# Screening crystals of space group I4/mcm that contain arsenic for a target volume per atom

Out of 13 crystals of space group I4/mcm that contain arsenic, I wanted one whose volume per atom came to 14.6 Å³ within 0.5 Å³. I ran PBE calculations in VASP 6.6.1, one candidate after another. The table below gives the known mean atomic mass of each candidate.

| candidate | mean atomic mass (u) |
|---|---|
| TiV2As | 56.17 |
| AgAs2 | 85.90 |
| Ti5NiAs2 | 55.98 |
| V5B2As | 43.91 |
| MnFe4AsC2 | 47.16 |
| MnCr4B2As | 44.93 |
| Fe4NiB2As | 47.33 |
| Fe4CoB2As | 47.36 |
| Nd5Co2As | 114.25 |
| Tb4LuCo2As | 125.43 |
| PrFe9As4 | 67.37 |
| Mn5B2As | 46.40 |
| V4MoAs3 | 65.56 |

In earlier results for crystals of space group I4/mcm that contain arsenic, the volume per atom was mostly larger when the mean atomic mass was higher, which I used to pick the next candidate. The first candidate was Tb4LuCo2As, and its volume per atom came out as 22.7 Å³. The result was above the target, so the next candidate needed a lower mean atomic mass. I chose AgAs2 (85.90 u), which gave 20.0 Å³. Too high, so I moved to a lower mean atomic mass and tried TiV2As, whose mean atomic mass is 56.17 u. The result was 14.7 Å³. With this crystal inside the tolerance, the search was complete after three runs.